Crystals that contain zinc: screening by elastic constant C44

Search among 10 crystals that contain zinc for an elastic constant C44 of 27.6 GPa, tolerance 0.8 GPa. Each candidate run separately with PBEsol in ABINIT. The table lists the formation energy for each candidate. These values come from earlier calculations.

```
candidate    structure  formation energy (eV/atom)
Zn2CdSe2S        I-4m2                      -0.657
Zn2HgTe3         I-4m2                      -0.305
ZnTe       zinc blende                      -0.395
ZnSe       zinc blende                      -0.666
CaZn3O4          P-43m                      -1.788
MgZn2Se2S        I-4m2                      -0.875
Zn2CdTeS2         P3m1                      -0.565
ZnIn2         fluorite                       0.040
MgZnSe2           R-3m                      -0.809
Zn2BeS3            R3m                      -0.885
```

Earlier results on crystals that contain zinc: as the formation energy rises, the elastic constant C44 mostly falls. A higher formation energy usually means a lower elastic constant C44. This guides which candidate to try.

Zn2CdSe2S first. Result: 32.5 GPa.

The value is too high. With a higher formation energy of -0.395 eV/atom, ZnTe is next and gives 31.0 GPa.

Over target, so higher formation energy next. Candidate Zn2HgTe3, formation energy -0.305 eV/atom. Result: 27.2 GPa.

This is the one. We stop here.